Here it is shown how the strain along [111] under uniaxial stress can be found at which the maximum atomic spin moment of CrRh3 (Cu3Au type) equals 1.84 μB to within 0.01 μB. Each run is a calculation with LDA in SIESTA. For the relaxation of the crystal structures, which was done before these calculations, r2SCAN had been used. The choice of settings is limited, since a run can be set up only at 0, +1.2, +2.4 and +3.6 %.

At 0 %, the first run gives 1.81 μB.

A value that is too low was found at the first setting, which lies at the edge of the available range. All remaining candidates are on one side of it. +2.4 % is therefore chosen, and the result is 1.88 μB.

The next setting is found with a straight line through the last two runs, which meets the target at about +1.0 %. At +1.2 %, the nearest setting available, a value of 1.84 μB is obtained.

The target is therefore met within the tolerance, and the search ends here after three runs.